# Finding the pressure that gives Al4SbAsP2 (Pmm2) a chosen volume per atom

For Al4SbAsP2 (Pmm2) we are looking for the pressure that gives a volume per atom of 23.2 Å³, with a tolerance of 0.1 Å³. The calculations use PBE in VASP 6.6.1. The settings we can run are 0, 1.5, 3 and 6 GPa, and those are the only ones available to us.

A first run at 6 GPa gives 21.9 Å³. Here the physics tells us where to go: pressure lowers the volume per atom. Our value is too low, so we step to 3 GPa and get 22.7 Å³. A straight line through the last two runs reaches the target at about 1.1 GPa. The nearest setting we can use is 1.5 GPa, and it gives 23.1 Å³. That is within the tolerance of the target, so the search ends here.